Using VASP 6.6.1 with PBE+D4, the band gap is calculated for one of 11 crystals that contain nitrogen after another, until one comes within 0.200 eV of 3.403 eV. For each candidate, the volume per atom is known from earlier calculations:

```
candidate,volume per atom (Å³)
Si3N4 (Fd-3m),8.3
Al5InN6 (P-3m1),8.9
AlN (zinc blende),10.4
AlBN2 (P3m1),8.3
InN (wurtzite),15.7
AlIn2N3 (Cmc2_1),13.7
Ba2BeN2 (I4/mmm),20.1
Ba2CaN2 (I4/mmm),25.4
Ba2ZnN2 (I4/mmm),22.2
Ga3InN4 (P3m1),12.4
BN (wurtzite),5.9
```

Among crystals that contain nitrogen, a larger volume per atom has mostly gone with a smaller band gap in earlier results. That is a useful guide for picking the next candidate.

First up is AlIn2N3, with a result of 0.686 eV.

The value falls short, so the search turns to BN, whose volume per atom is smaller at 5.9 Å³. Its result is 5.182 eV.

A straight line through the last two results puts the target at a volume per atom of about 9.0 Å³. Of the candidates left, Al5InN6 comes nearest, at 8.9 Å³, and gives 2.987 eV.

That is too low, so the next candidate has a smaller volume per atom: Si3N4, with 8.3 Å³. It gives 3.413 eV.

So this is the crystal in question, and the search stops after four runs.